## Finding the pressure that gives V2Ni (antifluorite) a chosen Fermi velocity

We look for the pressure at which V2Ni (antifluorite) has a Fermi velocity of 2.403 ×10⁵ m/s. A result within 0.010 ×10⁵ m/s of this counts as a match. All runs use PBE in GPAW. Before we look for an answer, keep in mind that calculations can only be run at a fixed set of settings, namely 0, 3, 6 and 12 GPa.

Our first calculation is at 0 GPa, and the result is 2.290 ×10⁵ m/s.

With 6 GPa, the next run gives 2.400 ×10⁵ m/s. We chose this setting because the first run, made at one end of the range, gave a value that was too low, which leaves only the settings on one side.

Because this is within the tolerance, the search is finished after two runs.